**Search for the biaxial strain in the (0001) plane at which In6As5P (P3m1) reaches a target volume per atom**

This section describes a search for the biaxial strain in the (0001) plane that brings the volume per atom of In6As5P (P3m1) to 28.60 Å³, with a tolerance of 0.09 Å³. All runs use r2SCAN+D3(BJ)-ATM in the unnamed plane-wave code. Calculations can be performed only at -2.4, -1.2, 0, +1.2 and +2.4 %.

At 0 %, a value of 27.70 Å³ is obtained in the first run. Because stretching a crystal usually gives it more volume and the current value is too low, +1.2 % is chosen for the next run. It yields 28.17 Å³. The last two runs are joined by a straight line, which meets the target at roughly +2.3 %. A run at +2.4 %, the nearest available setting, yields 28.64 Å³. With this result inside the tolerance, the search is complete after three runs.